Sought: the biaxial strain in the (100) plane that gives SrLaGaO4 (I4mm) a maximum zone-centre phonon frequency without LO shift of 702 cm⁻¹, within 3 cm⁻¹. All runs were made with PBEsol in VASP. No settings other than -1.5, -1, -0.5 and 0 % were considered in the calculations.

The value obtained in the first run, at 0 %, is 649 cm⁻¹. The extreme setting used first gave too low a value. Consequently, only the settings on one side were left to be tried, and the run with -0.5 % followed, yielding 666 cm⁻¹.

A straight line through the last two runs reaches the target at about -1.56 %. The nearest available setting is -1.5 %, which gives 701 cm⁻¹. This value lies within the tolerance, so the search was concluded after three runs.